Which of 9 crystals of three elements has a maximum atomic spin moment of 1.9 μB, within 0.2 μB? The maximum atomic spin moment is calculated for one candidate at a time, with PBE+U in VASP. The volume per atom of every candidate is known from earlier calculations. It is listed in the following table.

```
candidate          volume per atom (Å³)
CrBi2O5 (Cmc2_1)                   15.2
CoAg2F4 (Pbam)                     14.4
Na2Co2O3 (P2_1/c)                  13.1
GdAl6Cu6 (Immm)                    14.8
MnCo6O8 (R-3m)                     10.3
Mg4V2O9 (P-3c1)                    10.3
EuPd2As2 (P4/mmm)                  20.4
Mg3Ni2O6 (R-3c)                    10.0
Eu3Zn6Ge2 (Im-3m)                  21.4
```

For crystals of three elements, earlier results link a larger volume per atom with a larger maximum atomic spin moment in most cases. The choice of the next candidate followed this rule.

The first calculation, for MnCo6O8, gives 3.1 μB.

This lies above the target. A smaller volume per atom is needed. Mg3Ni2O6 has 10.0 Å³ and gives 1.8 μB.

This is the crystal that was looked for. No further crystals were checked.